Crystals that contain yttrium with a specified band gap

Target: band gap = 0.51 eV ± 0.09 eV. Candidates: 10 crystals that contain yttrium. Method: r2SCAN in the unnamed plane-wave code, one candidate per run.

Values of volume per atom for the candidates, from earlier calculations:

```
candidate           volume per atom (Å³)
YCu (CsCl type)                     20.8
YIn3N4 (P3m1)                       16.2
Sr2Y (cubic Laves)                  46.5
YSe2 (Immm)                         25.8
Y3AlN4 (Pm)                         15.7
KYSe2 (P4/mmm)                      27.4
Sr3Y (P6_3/mmc)                     48.3
Y2Sn (P6_3/mmc)                     27.6
Y2CF2 (P-3m1)                       14.7
YAl3N4 (P3m1)                       12.1
```

Among crystals that contain yttrium, a larger volume per atom has in earlier results mostly gone with a smaller band gap. The choice of candidates follows this rule.

The first run, on Y3AlN4, yields 2.21 eV. The result exceeds the target. The next candidate has a larger volume per atom: Sr2Y (46.5 Å³), giving 0.00 eV. Since the value lies below the target, Y2Sn is chosen for its smaller volume per atom of 27.6 Å³. It yields 0.00 eV. The value is below the target, which calls for a smaller volume per atom. YSe2, at 25.8 Å³, gives 0.54 eV. This is the crystal sought. The search is complete after four runs.